**Screening crystals that contain titanium for a given formation energy**

Target: a formation energy of -0.469 eV/atom, within 0.030 eV/atom, among 12 crystals that contain titanium. Candidates are computed one by one using PET-OMat-S in UPET.

The table lists the mean nearest-neighbour distance of each candidate, taken from earlier calculations.

```json
[
  {"candidate": "ZrTi2CoSi4 (Pmm2)", "mean nearest-neighbour distance (Å)": 2.4573},
  {"candidate": "ZrHf2TiSi4 (Pmm2)", "mean nearest-neighbour distance (Å)": 2.6752},
  {"candidate": "Ti3Ni (Cu3Au type)", "mean nearest-neighbour distance (Å)": 2.7915},
  {"candidate": "Ti3NiRh2 (P-3m1)", "mean nearest-neighbour distance (Å)": 2.6372},
  {"candidate": "Ti4CS (I-4m2)", "mean nearest-neighbour distance (Å)": 2.1510},
  {"candidate": "Ti2NiW (P4/mmm)", "mean nearest-neighbour distance (Å)": 2.6767},
  {"candidate": "TiCoGe (P31m)", "mean nearest-neighbour distance (Å)": 2.4693},
  {"candidate": "TiVCN (P4/mmm)", "mean nearest-neighbour distance (Å)": 2.0851},
  {"candidate": "Ti2AlRh (P4/mmm)", "mean nearest-neighbour distance (Å)": 2.7243},
  {"candidate": "Ti3Cu7Mo3 (R3m)", "mean nearest-neighbour distance (Å)": 2.5035},
  {"candidate": "LaTiPb4 (P6/mmm)", "mean nearest-neighbour distance (Å)": 3.2172},
  {"candidate": "Ti2SnBrN3 (P4/mmm)", "mean nearest-neighbour distance (Å)": 2.2367}
]
```

Earlier results show that, for crystals that contain titanium, the formation energy is mostly higher when the mean nearest-neighbour distance is larger. This guides which candidate comes next. The search begins with TiCoGe, at -0.601 eV/atom. Since the value is too low, we pick Ti3NiRh2 with its larger mean nearest-neighbour distance (2.6372 Å) and obtain -0.598 eV/atom. Too low. Next is Ti3Ni, with the larger mean nearest-neighbour distance of 2.7915 Å, giving -0.087 eV/atom. A straight line through the last two results puts the target at a mean nearest-neighbour distance of about 2.6762 Å. Closest among those left is Ti2NiW (2.6767 Å), which gives -0.213 eV/atom. Too high. Next is ZrHf2TiSi4, with the smaller mean nearest-neighbour distance of 2.6752 Å, giving -0.495 eV/atom. The result is within tolerance, so this is the crystal sought, and the search ends after five runs.